Objective: find the strain along [100] under uniaxial stress at which the volume per atom of Ba2TiSnO6 (P4/mmm) reaches 13.449 Å³ within 0.008 Å³. Each run is a PBEsol calculation in VASP 6.6.1. Runs are available only at the following settings: -0.75, 0, +0.75 and +1.5 %.

Starting at 0 %, the result is 13.396 Å³. The current result is too low. It is known that stretching a crystal usually gives it more volume. Accordingly, +1.5 % is chosen next. Result: 13.500 Å³. Assuming a linear dependence between the last two runs gives +0.76 %. The closest setting available, +0.75 %, yields 13.448 Å³. This value lies within the tolerance around the target of 13.449 Å³, so the search stops here.